## The pressure at which Ca3Zn4As4 (Immm) attains a given lattice parameter b

A search was made for the pressure at which the lattice parameter b of Ca3Zn4As4 (Immm) equals 8.1504 Å to within 0.0200 Å, using MACE-MPA-0 as implemented in MACE 0.3.16. Calculations are available only at 0, 2.5, 5 and 10 GPa, so the search is confined to these settings.

At 0 GPa, the initial run yields 8.3849 Å. Because pressure usually shortens the lattice parameters, a result that is too high points to the side of the range where 5 GPa lies, and the run at that setting gave 8.1624 Å. That result falls within the tolerance, which brought the search to an end.